**Finding a crystal with a set minimum direct gap among films with (101) faces**

Among 13 films with (101) faces, one with a minimum direct gap of 2.61 eV is sought. The tolerance is 0.20 eV. Candidates are calculated one after another with r2SCAN in the unnamed plane-wave code.

The mean nearest-neighbour distance of each candidate is known from earlier calculations. The table lists these values.

```
candidate      crystal structure    film  mean nearest-neighbour distance (Å)
HfSnO4(101)             I4_1/amd   9.7 Å                                 1.95
CaWO4(101)                I4_1/a   9.5 Å                                 1.87
BeO(101)                P4_2/mnm   4.6 Å                                 1.52
BaAlGeF(101)              P4/nmm   7.7 Å                                 2.53
TiO2(101)               I4_1/amd  14.0 Å                                 1.87
ZrO2(101)               P4_2/nmc  14.7 Å                                 2.07
SrAlGaS4(101)             P4/nbm   9.2 Å                                 2.31
ScVO4(101)                I4_1/a   4.4 Å                                 1.75
LiCuS(101)              P4_2/mmc  12.7 Å                                 2.33
BiVO4(101)                I4_1/a   4.7 Å                                 1.77
Bi2TeO2(101)              I4/mmm   7.6 Å                                 2.34
ZrSO(101)                 P4/nmm   9.3 Å                                 2.27
SrB2C2(101)               I4/mcm   8.9 Å                                 1.74
```

Within films with (101) faces, the minimum direct gap is mostly smaller where the mean nearest-neighbour distance is larger. This rule from earlier results directs the search. The first candidate is ScVO4(101). Its minimum direct gap comes out as 3.76 eV. The value is above the target. The next candidate should have a larger mean nearest-neighbour distance. HfSnO4(101) has 1.95 Å, and it gives 2.62 eV. The target of 2.61 eV is reached within the tolerance. This crystal is the answer, found after two runs.